Here we search among 10 crystals of space group Imm2 that contain phosphorus for a crystal with a minimum optical phonon frequency of 82 cm⁻¹, give or take 6 cm⁻¹. Each candidate is calculated separately with PBE in VASP 6.6.1.

Before we start, it helps to look at what earlier calculations tell us. The following table gives the volume per atom for each candidate.

```
candidate  volume per atom (Å³)
Ga4InP5                  21.879
TiMoP2                   14.799
GaIn2P3                  24.459
Al3As2P                  22.597
GaIn2Sb2P                30.651
Al5SbAs3P                24.197
Ga3In2P5                 22.961
Ga5SbP4                  22.429
Al2B3PN4                  8.900
In3AsP2                  27.454
```

Earlier work on crystals of space group Imm2 that contain phosphorus shows a trend that helps here, since a larger volume per atom tends to come with a lower minimum optical phonon frequency. Following this trend, we can pick the next candidate more sensibly.

To get started, we calculate Ga5SbP4 and obtain 56 cm⁻¹.

To bring the value up toward the target, we pick a crystal with a smaller volume per atom, namely TiMoP2 with 14.799 Å³. It yields 198 cm⁻¹.

From a linear estimate based on the last two results, the target lies at a volume per atom of about 21.032 Å³. Among those left, Ga4InP5 is nearest (21.879 Å³) and gives 68 cm⁻¹.

At this point the search has come to an end without a match. Judging from the results so far and the rule that guided the search, the crystal we are looking for should have a volume per atom between 14.799 Å³ and 21.879 Å³. However, none of the candidates we have not yet tried falls in that range, so there is nothing left to test. The closest result we obtained was that of Ga4InP5, at 68 cm⁻¹, after three runs in total.